At which pressure does the mean nearest-neighbour distance of Nb3WSeS7 (P3m1) reach 2.457 Å, within 0.002 Å? Runs with rev-vdW-DF2 in CP2K 2026.2 answer this. The available settings are 0, 1.5, 3 and 6 GPa. No other setting can be run.

The search begins at 0 GPa, with a result of 2.474 Å.

It is known that pressure usually brings the atoms closer together. Because the current value is too high, the next run used 3 GPa and obtained 2.461 Å.

The last step went the right way but not far enough, so 6 GPa comes next. It gives 2.450 Å.

No setting reaches the target. The neighbouring settings 3 GPa and 6 GPa bracket 2.457 Å, but neither result is within the tolerance. The closer one is 3 GPa, at 2.461 Å, and a straight line between the two results would reach the target at about 4.1 GPa.

Taken together, the runs form the sequence shown in the table below, from first to last.

```
pressure (GPa),mean nearest-neighbour distance (Å)
0,2.474
3,2.461
6,2.450
```